### The longitudinal speed of sound of crystals that contain zinc and the search for a given value

Among 13 crystals that contain zinc, I looked for one with a longitudinal speed of sound of 4.74 km/s, within 0.05 km/s, calculating the longitudinal speed of sound with PET-MAD-S 1.6 in UPET 0.3.1 for one candidate at a time. The following table gives the mean nearest-neighbour distance of the candidates, taken from earlier calculations.

| candidate | mean nearest-neighbour distance (Å) |
|---|---|
| TiZnCu2Se4 (I-42m) | 2.417 |
| ZnTe (P6_422) | 2.693 |
| ZnCdCu4Sn2S8 (C2) | 2.335 |
| CsZnF3 (cubic perovskite) | 2.281 |
| Zn3Cd3Te4Se2 (Pm) | 2.610 |
| Mg3Zn3Se5S (Cm) | 2.455 |
| TiZnI6 (R-3) | 2.773 |
| LiZnSb (half-Heusler) | 2.742 |
| Zn4TeSeS2 (P3m1) | 2.394 |
| NaZn3Al (P6/mmm) | 2.645 |
| ScZn3B (Pm-3m) | 2.258 |
| NaY2Zn8In (Pmm2) | 2.692 |
| MgZn4O5 (I-4m2) | 1.970 |

In earlier results for crystals that contain zinc, the mean nearest-neighbour distances and longitudinal speeds of sound mostly move in opposite directions, a larger mean nearest-neighbour distance going with a lower longitudinal speed of sound. I used this when choosing among the candidates.

The search began with Zn4TeSeS2, which gave 4.57 km/s.

As the value was too low, I moved to ZnCdCu4Sn2S8, whose mean nearest-neighbour distance of 2.335 Å is smaller. It gave 4.72 km/s.

This is the crystal I was looking for, so the search ends here.